## Finding a target density among crystals of space group Cmm2 that contain oxygen

We look for a density of 6.5 g/cm³, within 0.1 g/cm³, among 10 crystals of space group Cmm2 that contain oxygen. Each candidate is calculated separately. The method is PBEsol, the program VASP. The mean atomic mass is already known for every candidate. The table lists it.

```
candidate   mean atomic mass (u)
Nb2MoO8                       37
Zr2GeSnO8                     42
Hf2TiVO8                      49
ZrSiGe2O8                     33
W2GeSnO8                      57
WGe2SnO8                      48
HfTiNb2O8                     45
TiIr2WO8                      62
Zr2HfNbO8                     48
HfSiGeSnO8                    44
```

We choose the next candidate with a rule from earlier results. For crystals of space group Cmm2 that contain oxygen, the density is mostly higher when the mean atomic mass is higher.

First we calculate ZrSiGe2O8. Its density is 5.5 g/cm³.

Too low. We need a higher mean atomic mass, so we take Nb2MoO8 (37 u). It gives 4.5 g/cm³.

The rule of thumb did not work for Nb2MoO8. Its result lies further from the target. The mean atomic mass is only part of the story. We go on. As the value fell short of the target, Hf2TiVO8, whose mean atomic mass is higher at 49 u, was calculated next and gave 7.2 g/cm³.

Linear estimate puts the mean atomic mass at about 46 u, so HfTiNb2O8 (45 u) is next. It gives 6.5 g/cm³.

So this is the crystal we were looking for.